The following runs, performed with PET-OMat-S in UPET, seek the share of S replaced by Se that brings the volume per atom of Na3BS3 (C2/c) to 23.58 Å³, with a tolerance of 0.20 Å³. Calculations are available only at the following settings: 0, 33.3, 66.7, 83.3 and 100 %.

A first calculation at 100 % returns 24.38 Å³. At the extreme setting used first, the value was too high. This leaves only the settings on one side to be tried. The run at 83.3 % gives 24.04 Å³.

A linear estimate based on the last two results places the target near 61 %. The closest setting that can be used is 66.7 %, and it yields 23.63 Å³. With this result inside the tolerance, the search is complete after three runs.